# The pressure required for a given density of TaO2 (P4_2/mnm)

The aim is to establish the pressure for which the density of TaO2 (P4_2/mnm) lies within 0.020 g/cm³ of 10.152 g/cm³. To this end, runs at several settings were made with rSCAN in VASP. Only the settings 0, 3, 6 and 9 GPa are accessible to calculation.

Starting at 0 GPa, one obtains 10.043 g/cm³. The value obtained so far is too low. Since pressure raises the density, the next run is made at 3 GPa, which gives 10.148 g/cm³. This value lies within the tolerance, so no further runs are needed.